Screening crystals that contain tungsten for a given degree of spin polarisation near the Fermi level

Which of 10 crystals that contain tungsten has a degree of spin polarisation near the Fermi level of 18 %, within 3 %? The degree of spin polarisation near the Fermi level is calculated with LAK in VASP 6.6.1, one candidate at a time. Before these calculations, all structures had been relaxed with PBE.

Known for all candidates is the mean atomic mass, listed here:

```
candidate  structure  mean atomic mass (u)
VWO4            Cmmm                  49.8
TiW3CN3         P3m1                  81.7
VWO4           I-4m2                  49.8
FeNiPtW         P4mm                 123.4
MnFeW2        P4/mmm                 119.6
MnWO4           Cmmm                  50.5
HfV2WSi4          Pm                  72.1
CoAgW2          Pmmm                 133.6
TaCo6W        P4/mmm                  89.8
CrWN2           Imm2                  66.0
```

The choice rests on earlier results for crystals that contain tungsten, in which a higher mean atomic mass mostly comes with a lower degree of spin polarisation near the Fermi level.

The first candidate is TaCo6W, and its degree of spin polarisation near the Fermi level comes out as 81 %. That is too high, so a crystal with a higher mean atomic mass comes next: CoAgW2, with 133.6 u. It gives 18 %. This crystal is the one that was looked for, so the search ends here.